### Finding the biaxial strain in the (0001) plane at which InSe (P6_3/mmc) reaches a target strain normal to the plane

The question here is the biaxial strain in the (0001) plane at which the strain normal to the plane of InSe (P6_3/mmc) comes to -0.679 %, within 0.100 %. It is answered by calculations with rev-vdW-DF2 in VASP. Calculations can be done at -2, -1, +1 and +2 % and at no other setting.

The first value, obtained at -2 %, is 1.238 %. It is known that a crystal that is stretched in a plane usually gets thinner across it. With the current value too high, the search continues at +1 %, which yields -0.687 %.

The result lies close enough to -0.679 %, so the search stops after two runs. By interpolation between the runs, exactly -0.679 % corresponds to about +0.99 %.